Matching a required bulk modulus within a set of crystals of space group Pmm2 that contain phosphorus

Our goal is a crystal with a bulk modulus of 85.3 GPa, allowing 0.8 GPa either way. There are 9 crystals of space group Pmm2 that contain phosphorus to choose from, and each calculation, done with PET-OMat-S in UPET, covers one of them.

Earlier calculations give the volume per atom for each candidate, as listed here.

\begin{tabular}{lr}
\hline
candidate & volume per atom (Å³) \\
\hline
Al6Sb3AsP2 & 25.631 \\
Al5InAs4P2 & 23.485 \\
Cu3AsP & 16.372 \\
Ga3InSbP3 & 24.138 \\
ZnPbSbP & 29.224 \\
Al2SbP & 25.100 \\
AlGa3SbAsP2 & 23.633 \\
In2Au2SbAs2P & 27.338 \\
GaTlAsP & 26.055 \\
\hline
\end{tabular}

This trend holds for crystals of space group Pmm2 that contain phosphorus in earlier results: a larger volume per atom mostly comes with a lower bulk modulus. It helps us decide which candidate to try.

First up is Ga3InSbP3, with a result of 59.2 GPa. This is too low, so a crystal with a smaller volume per atom is chosen next: Cu3AsP, with a volume per atom of 16.372 Å³. It gives 85.6 GPa. That matches the target of 85.3 GPa, so the search ends with this crystal.